Data for Ca4SbBr2N (I-4m2): minimum direct gap against pressure

For Ca4SbBr2N (I-4m2), the pressure is to be found at which the minimum direct gap equals 1.398 eV to within 0.008 eV. The question is answered by calculations with optB86b-vdW, using VASP. The structures used here were obtained beforehand by relaxation with PBEsol. No settings other than 0, 1, 2, 3 and 4 GPa were considered in the calculations.

The search is started at 0 GPa, where 1.479 eV is obtained. The extreme setting used first gave too high a value. Consequently, only the settings on one side were left to be tried, and the run with 1 GPa followed, yielding 1.439 eV.

By a linear estimate from the last two runs, the target lies at about 2.0 GPa. The run is made at the nearest available setting, 2 GPa, and gives 1.399 eV. The target 1.398 eV is thereby reached within the tolerance, and no further runs were made.